To identify which of 9 crystals of four elements has an effective electron mass of 0.44 mₑ within 0.02 mₑ, we compute the effective electron mass of individual candidates sequentially with r2SCAN in VASP 6.6.1.

For each candidate, the band gap has been determined in earlier calculations. These values are collected below.

| candidate | band gap (eV) |
|---|---|
| KNaNb2O6 (R3) | 2.8 |
| Sc4AlIn2N7 (I4mm) | 0.5 |
| Zn2Hg2SnS5 (Imm2) | 0.9 |
| ZrSi2GeO8 (Imm2) | 3.4 |
| BaCaZr2O6 (Cmcm) | 4.0 |
| Hg2PbTe2Se (Cm) | 0.7 |
| Mg2TaSb3O12 (Cmm2) | 2.6 |
| Al2InAsP2 (Imm2) | 1.5 |
| Zn6P3I2Br (P31m) | 0.9 |

For crystals of four elements, prior data suggest that the band gap and the effective electron mass rise together: a larger band gap mostly coincides with a larger effective electron mass. This relation is used to guide the search. The initial candidate, Sc4AlIn2N7, returns an effective electron mass of 0.29 mₑ. This result is too low, so a crystal with a larger band gap is chosen next: Al2InAsP2, with a band gap of 1.5 eV. It gives 0.33 mₑ. The result being too low, the search proceeds to Mg2TaSb3O12, whose band gap of 2.6 eV is larger. It returns 0.45 mₑ. With this result, the desired crystal has been found after three runs in total.